# Matching a wanted density in SnPb2Se3 (I4/mmm) by changing the pressure

The question is at which pressure the density of SnPb2Se3 (I4/mmm) reaches 7.7 g/cm³, within 0.1 g/cm³. I answer it with PBEsol calculations in Quantum ESPRESSO. I can run the calculations at 0, 1, 2 and 4 GPa and at no other settings.

My first run is at 1 GPa. It gives 7.9 g/cm³. The value so far is too high. Since pressure raises the density, I move to 0 GPa, which gives 7.7 g/cm³. That result is close enough to 7.7 g/cm³, and the search ends after two runs.